Searching among films that contain carbon for a given ionisation energy

Which of 12 films that contain carbon has an ionisation energy of 6.71 eV, to within 0.10 eV? The ionisation energy is calculated with HSE06@PBE in GPAW, one candidate at a time. It should be borne in mind that the atomic positions and cell shapes come from a prior relaxation with PBEsol.

We begin with the band gap of each candidate, known from previous calculations and set out below.

| candidate | crystal structure | film | band gap (eV) |
|---|---|---|---|
| BaCSNCl(010) | P2_1/m | 9.1 Å | 5.20 |
| ZrSiC2(11-20) | P6_3mc | 8.2 Å | 1.66 |
| BPC2(110) | P222_1 | 5.7 Å | 0.48 |
| SrCO3(001) | Pnma | 16.8 Å | 5.24 |
| SiC(10-10) | wurtzite | 10.7 Å, H-capped | 3.72 |
| Si3SnC4(11-20) | P3m1 | 8.0 Å | 1.02 |
| CsCNO(001) | Pnma | 11.2 Å | 5.68 |
| KCSN(010) | Pbcm | 9.9 Å | 5.34 |
| SiC3(11-20) | R3m | 5.6 Å | 1.20 |
| PbCO3(010) | – | 8 Å, O at the surface | 5.12 |
| Ag2CO3(001) | P2_1/m | 14.8 Å | 2.18 |
| Al6SeC3S2(10-10) | – | 10 Å, Al at the surface | 2.42 |

Earlier results for films that contain carbon show that those with a larger band gap mostly have a higher ionisation energy. We use this to guide the choice.

For the first candidate, Al6SeC3S2(10-10), we obtain an ionisation energy of 5.31 eV. Since the value is too low, we choose BaCSNCl(010), with a larger band gap of 5.20 eV, and obtain 6.39 eV. That is too low, so we turn to a crystal with a larger band gap: CsCNO(001), whose band gap is 5.68 eV. It gives 6.65 eV. This is the crystal we were looking for, so the search ends here.